Aim: the biaxial strain in its plane that brings the minimum direct gap of Bi3SbTe6 (single layer) to 1.123 eV, within 0.005 eV. Method: PBEsol in VASP 6.6.1. The set of settings I can compute is fixed to -2.4, -1.2, 0, +1.2 and +2.4 %, and no other setting can be checked.

My first calculation is at +1.2 %, with a result of 1.095 eV. This is too low. With only one run, I cannot tell which way to go, so I try 0 % next. It gives 1.121 eV. The target of 1.123 eV is reached at 0 %, with 1.121 eV. This concludes the search after two runs.